## Finding the strain along [1-100] under uniaxial stress that gives BN (P6_3/mmc) a chosen band gap

For BN (P6_3/mmc), we look for the strain along [1-100] under uniaxial stress at which the band gap comes to 4.720 eV, within 0.006 eV. Each run is a calculation with HSE06@PBE in GPAW. The crystal structures were relaxed beforehand with rev-vdW-DF2, a different method from the one used for these values. Calculations are available only at the following settings: -1, 0, +1 and +2 %.

The first run, at +1 %, gives 4.764 eV. This is too high, and a single run does not show which way to go. So a second run is made at -1 %. It gives 4.835 eV. If we draw a straight line through the last two results, it meets the target near +2.2 %. We run at +2 %, the closest setting available, and obtain 4.719 eV. This is within the tolerance of the target, so the search ends here.